Exercise: the share of C replaced by Si that gives C (P6_3/mmc) a chosen mean nearest-neighbour distance

The mean nearest-neighbour distance of C (P6_3/mmc) is to reach 1.754 Å, within 0.040 Å, by a suitable choice of share of C replaced by Si. Calculations with PBE in VASP find it. The search is restricted to 0, 37.5, 62.5, 87.5 and 100 %, since no other settings can be run.

Start at 87.5 %: the result is 2.191 Å. This is too high, and one run cannot show which way to go, so a second run is made at 37.5 %. It gives 1.773 Å. The result meets the target 1.754 Å within the tolerance, so no further run is needed.